The task is to find the strain along [100] under uniaxial stress for which the band gap of YAlGaN3 (Cm) equals 2.45 eV, allowing 0.01 eV. Runs are done with PBE in Quantum ESPRESSO. Only -1.5, 0, +1.5 and +3 % can be run, and nothing else is available.

At 0 % the result is 2.43 eV.

Result below target, direction not yet known. A further run at +3 % gives 2.48 eV.

A straight line through the last two runs reaches the target at about +1.2 %. Nearest available setting is +1.5 %, which gives 2.46 eV.

Inside the tolerance, so search finished. Total: three runs.